## Determination of the thickness of a film with (11-20) faces at which Zn2TeSe (P3m1) attains a specified mean nearest-neighbour distance

At which thickness of a film with (11-20) faces does the mean nearest-neighbour distance of Zn2TeSe (P3m1) come to 2.421 Å, to within 0.002 Å? This is answered here by PET-OMAD-S calculations using UPET 0.3.1. Runs are limited to the following settings: 4.1, 6.2, 8.3 and 10.3 Å.

The search is begun at 8.3 Å, where 2.445 Å is found. As the result is too high and a single run does not indicate the direction, a second calculation is performed at 6.2 Å, yielding 2.441 Å. Since the target was approached but not reached, the search is continued to 4.1 Å, where 2.422 Å is obtained. The target of 2.421 Å is thus reached within the tolerance, and the search ends here.